The target is a minimum direct gap of 2.76 eV for Si4SnC5 (P3m1), within 0.01 eV. The setting to vary is biaxial strain in the (0001) plane. Each run uses r2SCAN in VASP 6.6.1. Before these calculations, the structures were relaxed. The method for that step was PBEsol. The settings at which a calculation may be performed are restricted to -0.75, 0, +0.75 and +1.5 %.

A first calculation at 0 % gives 2.80 eV.

This is too high. One run does not show which way to go. So the second run is at -0.75 %. It gives 2.76 eV.

The target is 2.76 eV, and this is within the tolerance. We stop here.